Finding the pressure that gives Cu2O (Pn-3m) a target density

Using PBEsol+D3(BJ) in GPAW, we looked for the pressure at which the density of Cu2O (Pn-3m) equals 6.61 g/cm³ to within 0.02 g/cm³. Runs are only possible at the following settings: 0, 3, 6 and 9 GPa.

At 0 GPa, the first calculation yields 6.36 g/cm³.
Our current value is too low. Physics points the way here: pressure raises the density. Following that, we moved to 6 GPa and obtained 6.61 g/cm³.
With that, the result sits within the tolerance of the target, and the search closes after two runs.